## Films that contain caesium: crystal with a given ionisation energy

Target: an ionisation energy of 6.3 eV within 0.2 eV. Candidates: 10 films that contain caesium. Calculations: HSE06@PBE, GPAW, one at a time. The geometries used here come from a relaxation with r2SCAN. Earlier calculations give the following values of band gap for the candidates.

```
candidate	crystal structure	film	band gap (eV)
Cs2PtC2(11-20)	P-3m1	5.8 Å	1.230
CsClO3(11-20)	R3m	12.7 Å	6.615
Cs2IBr(110)	P4/mmm	9.3 Å	4.501
CsAuO(100)	Cmcm	5.8 Å	2.300
CsBaI3(100)	Pnma	9.1 Å	4.622
CsO(010)	Immm	9.5 Å	2.565
Cs2SnCl6(110)	Fm-3m	3.7 Å	4.519
CsGeCl3(11-20)	R3m	11.6 Å	3.630
Cs2Te3(110)	Cmc2_1	13.7 Å	1.457
CsReO4(001)	I4_1/amd	7.3 Å	6.001
```

Trend for films that contain caesium from earlier results: larger band gap, mostly higher ionisation energy. The candidates are chosen accordingly. Starting with Cs2Te3(110), the ionisation energy comes out as 4.4 eV. Below the target, so the choice moves to a larger band gap. CsGeCl3(11-20) (3.630 eV) gives 6.2 eV. This meets the target of 6.3 eV, so the search ends with this crystal.